Finding the share of W replaced by Mo that gives WSeS (single layer) the mean nearest-neighbour distance we want

The question here is simple: which share of W replaced by Mo gives WSeS (single layer) a mean nearest-neighbour distance of 2.457 Å, to within 0.002 Å? We answer it step by step with GFN1-xTB calculations in tblite. Runs are possible at 0, 33.3, 66.7 and 100 %, and at no other settings in between or beyond these.

A first run at 66.7 % returns 2.469 Å. That is too high, and a single run cannot tell us which way to go, so we make a second run at 0 %. It gives 2.456 Å. The result is close enough to the target value of 2.457 Å, so no further runs are needed. Interpolating between the runs we have made, exactly 2.457 Å corresponds to about 5.1 %.